At what biaxial strain in the (110) plane does the strain normal to the plane of SiC (zinc blende) come to −0.4 %, within 0.1 %? Calculations with PET-OMat-S in UPET 0.3.1 will settle this. The calculations are limited to a fixed set of settings, namely -3, -1.5, +1.5 and +3 %, and no values in between are available.

At +3 %, the starting point, the result is −0.7 %.
The value so far is too low. Since a crystal that is stretched in a plane usually gets thinner across it, the next setting should lie on the side this indicates, and so we take +1.5 %, which gives −0.4 %.
This result is within the tolerance, so the search is finished.